At what thickness of a film with (010) faces is the work function of Ta3CN2 (Amm2) equal to 4.278 eV, within 0.004 eV? We settle this with WC calculations in SIESTA 5.4.2. The crystal structures had been relaxed beforehand, using PBEsol. Calculations can be done at 4.6, 9.2, 13.7 and 18.3 Å and at no other settings.

We start at 9.2 Å and get 4.262 eV. Too low so far. A second run at 4.6 Å, to learn the direction, gives 4.141 eV. The value moved away from the target, so the next run is at 13.7 Å, in the opposite direction, giving 4.267 eV. Still short of the target, so we push on to 18.3 Å, which gives 4.277 eV. That meets the target: at 18.3 Å, the value is 4.277 eV, after four runs in total.